### A search through sheets that contain germanium for a specific electron affinity

Out of 9 sheets that contain germanium, the goal is one with an electron affinity of 3.8 eV, within 0.1 eV. Candidates are calculated one after another with rev-vdW-DF2 in VASP 6.6.1.

For each candidate, the mean nearest-neighbour distance is known from earlier work. The table lists them.

| candidate | form | mean nearest-neighbour distance (Å) |
|---|---|---|
| GeBiSbTe4 | 2 layers | 3.024 |
| GeSiO3 | 2 layers | 1.827 |
| Sc2Ge2S5 | 2 layers | 2.598 |
| GeSnBi4Te8 | single layer | 3.058 |
| MnGeCl6 | single layer | 2.353 |
| Ge4SeS3 | single layer | 2.454 |
| GeO | single layer | 2.086 |
| GeSe | 2 layers | 2.558 |
| GeSb2Te4 | single layer | 2.980 |

A rule of thumb from earlier work on sheets that contain germanium: where the mean nearest-neighbour distance is larger, the electron affinity is mostly larger. This guides the choice here.

The calculation for GeSiO3, the first candidate, gives 2.5 eV.

That is too low, so the next candidate should have a larger mean nearest-neighbour distance: Ge4SeS3, with 2.454 Å. It gives 3.6 eV.

A linear estimate from the last two results suggests a mean nearest-neighbour distance of about 2.568 Å. Among those left, GeSe is closest with 2.558 Å. Its result is 3.7 eV.

So this crystal is the one, found after three runs.